## Finding the strain along [1-100] under uniaxial stress that gives Zn2Cd2SeS3 (P3m1) the wanted band gap

At which strain along [1-100] under uniaxial stress does the band gap of Zn2Cd2SeS3 (P3m1) come to 1.18 eV, within 0.01 eV? Calculations with r2SCAN in GPAW answer this. Before these calculations, the structures were relaxed with PBEsol. Runs are possible at 0, +1.2, +2.4 and +3.6 % and at no other setting.

A first run at 0 % gives 1.24 eV.
The starting setting sat at the edge of what is available, and the value it produced is too high. That leaves only settings on one side. Running +2.4 % next gives 1.18 eV.
That result is close enough to 1.18 eV, and the search stops.